For ZrMoC2 (P4/mmm), the task is to find the biaxial strain in the (001) plane at which the volume per atom equals 11.42 Å³ to within 0.03 Å³. The runs below are PBEsol calculations done in GPAW. The set of allowed settings is limited to -1.5, -0.75, 0, +0.75 and +1.5 %.

The first run, at 0 %, gives 11.26 Å³.

To correct a value that is too low, we use the fact that stretching a crystal usually gives it more volume. This leads to +0.75 %, and the run gives 11.40 Å³.

This is within the tolerance, so the search ends after two runs.